The question is which pressure brings the minimum optical phonon frequency of Ba2HfO4 (I4/mmm) to 88 cm⁻¹, within 1 cm⁻¹. It is answered with MACE-MPA-0 in MACE 0.3.16. The data set covers 0, 4, 8 and 12 GPa and no other settings.

Run 1 is at 0 GPa. The result is 77 cm⁻¹. The first result, from an end setting, was too low. Settings on one side are all that is left. We try 8 GPa next. The result is 95 cm⁻¹. A linear estimate from the last two runs gives about 4.9 GPa. We run at the nearest setting, 4 GPa, and get 87 cm⁻¹. This is within the tolerance. The search ends here.